We vary the biaxial strain in the (0001) plane for Zn3HgS4 (P3m1). The goal is a strain normal to the plane of −0.88 %, within 0.09 %. The calculations use PBE in VASP 6.6.1. Only a fixed set of settings is available. These are -1.5, -0.75, +0.75 and +1.5 %.

The first run is at −0.75 %. It gives 0.47 %.

The result so far is too high. We know that a crystal that is stretched in a plane usually gets thinner across it. So the next run uses +0.75 %. It gives −0.48 %.

Draw a straight line through the last two results. It meets the target near +1.38 %. The closest setting we can use is +1.5 %, which gives −0.94 %.

The tolerance is met. The search took three runs in total.